At which pressure does the density of LaScO3 (P3m1) reach 5.842 g/cm³, within 0.020 g/cm³? Calculations with PBEsol in Quantum ESPRESSO answer this. The available settings are limited to 0, 2, 4 and 8 GPa.

The run at 0 GPa comes first and gives 5.674 g/cm³. It is known that pressure raises the density. The value so far being too low, 2 GPa was chosen next and gave 5.765 g/cm³.

A linear estimate from the last two results puts the target near 3.7 GPa. The closest setting is 4 GPa, which gives 5.850 g/cm³. This meets the target of 5.842 g/cm³ within the tolerance, and the search stops after three runs.